Runs with PBEsol+D3(BJ) in GPAW are used to find the strain along [100] under uniaxial stress at which KLaSn2O6 (P4/mmm) has a minimum direct gap of 2.130 eV, to within 0.010 eV. The geometries were taken from an earlier relaxation with r2SCAN. Calculations are available only at the following settings: -2.4, -1.2, 0, +1.2 and +2.4 %.

The search begins at 0 %, which gives 2.060 eV. Too low so far. To find out which way to move, a second run is made at +2.4 %, and it yields 1.919 eV. Drawing a straight line through the last two results gives about -1.2 % for the target. The run is made at -1.2 %, the nearest available setting, and yields 2.127 eV. This is within the tolerance, and the search ends after three runs.